Finding a target density among crystals of two elements

The target is a density of 2.975 g/cm³, with a tolerance of 0.400 g/cm³. The candidates are 17 crystals of two elements. The density comes from LDA calculations in SIESTA 5.4.2, one crystal at a time.

Each candidate is listed below with its mean atomic mass, which is already known.

| candidate | structure | mean atomic mass (u) |
|---|---|---|
| CuS | P6_3mc | 48 |
| PdSi | Pnma | 67 |
| MgC2 | rutile | 16 |
| V2N | CdI2 type | 39 |
| NiCu3 | P-6m2 | 62 |
| Al2Ni | P-62m | 38 |
| CuCl | zinc blende | 49 |
| Si3Sn2 | Imm2 | 64 |
| AuPd | Fd-3m | 152 |
| ScF3 | ReO3 type | 25 |
| FeNi | R-3m | 57 |
| OsSi | NiAs type | 109 |
| OsSb2 | Pnnm | 145 |
| YCu | CsCl type | 76 |
| PtS2 | Pa-3 | 86 |
| SrSe | rock salt | 83 |
| TiW | Cmmm | 116 |

Among crystals of two elements, those with a higher mean atomic mass mostly have a higher density. The search uses this as a guide.

The first run is for AuPd. Its density is 16.280 g/cm³. This is too high. A crystal with a lower mean atomic mass is next: MgC2, with 16 u. It gives 2.167 g/cm³. A linear estimate from the last two results gives a mean atomic mass of about 24 u. The closest remaining candidate is ScF3, at 25 u. The result is 2.731 g/cm³. That is close enough to 2.975 g/cm³. This crystal is the one looked for.